## A target substitution energy among indium-doped crystals

Among 13 indium-doped crystals, the aim is to find one with a substitution energy of 3.6 eV, within 0.2 eV, by calculating the substitution energy with PBE in Quantum ESPRESSO 7.5 for one candidate after another. The change in volume per atom of each candidate is known from earlier calculations and is listed below.

```
candidate	crystal structure	defect	change in volume (%)
ZrTiPb2O6	P4mm	In-doped, cell of 40 atoms	0.3
Si5GeN8	Pm	In-doped, cell of 28 atoms	4.8
AlN	zinc blende	In-doped, cell of 54 atoms	1.6
La2SnPbO6	R-3	In-doped, cell of 40 atoms	-1.5
LaAl2Ge2	P-3m1	In-doped, cell of 30 atoms	1.5
LiPt2Sn	P6_3/mmc	In-doped, cell of 32 atoms	1.4
Sc2GaN3	P-3m1	In-doped, cell of 24 atoms	1.2
MgZrN2	R-3m	In-doped, cell of 28 atoms	1.1
AlRu2Mo	Heusler	In-doped, cell of 32 atoms	1.4
ZnHg2Te3	C2	In-doped, cell of 24 atoms	-1.4
CaTi2PbO6	P4mm	In-doped, cell of 40 atoms	-0.1
Sc3TiN4	Pm-3m	In-doped, cell of 32 atoms	2.1
WN	P6_3/mmc	In-doped, cell of 32 atoms	2.0
```

Among indium-doped crystals, a larger change in volume per atom has mostly gone with a higher substitution energy in earlier results, and this guides the search. The first candidate is In-doped LaAl2Ge2, and its substitution energy comes out as 1.0 eV. Too low a result calls for a larger change in volume per atom, and In-doped Si5GeN8, with 4.8 %, gives 5.8 eV. That is too high, so a crystal with a smaller change in volume per atom comes next: In-doped Sc3TiN4, whose change in volume per atom is 2.1 %. It gives 4.6 eV. Too high a result calls for a smaller change in volume per atom, and In-doped AlN, with 1.6 %, gives 3.5 eV. Since this is within the tolerance of the target value, this crystal is the one that was looked for, found after four runs.